## Finding a crystal with a set volume per atom among crystals of space group Cm

Target: a volume per atom of 30.1 Å³, with a tolerance of 0.7 Å³. Candidates: 11 crystals of space group Cm. Each is calculated in turn with PBEsol in VASP.

The table below gives the known mean atomic mass of every candidate.

```
candidate	mean atomic mass (u)
Si3SnC4	31.38
K4AgAuSbP	76.75
Al4Cu4PdSn	58.72
Sr4MgTi3O10	37.69
Al3Ga2P4N	35.83
Ge2BiSbS5	70.70
MgCd4HgS6	72.24
Nb2B2S7O	37.32
Al5Sb2P3	47.14
NbV2RuO8	35.32
Ba2MgInSiGe	85.75
```

We choose candidates with one rule in mind: in earlier results for crystals of space group Cm, those with a higher mean atomic mass mostly had a larger volume per atom.

For Ge2BiSbS5, the first crystal calculated, the volume per atom is 23.2 Å³. The result is below the target, which points to a crystal with a higher mean atomic mass. For Ba2MgInSiGe, with a mean atomic mass of 85.75 u, the value obtained is 30.1 Å³. This is the crystal we were looking for, so the search ends here.